Exercise: at which thickness of a film with (10-10) faces does the electron affinity of InSb (wurtzite) reach 3.47 eV, within 0.03 eV? We answer this with calculations using HSE06 in VASP. The crystal structures were relaxed beforehand with PBE. Calculations are available only at 4, 8.1, 12.1 and 16.2 Å.

We start at 8.1 Å. The result is 3.69 eV. Too high. With one point we cannot tell which way to move. So we try 4 Å. The result is 3.49 eV. This is within the tolerance, so the search ends.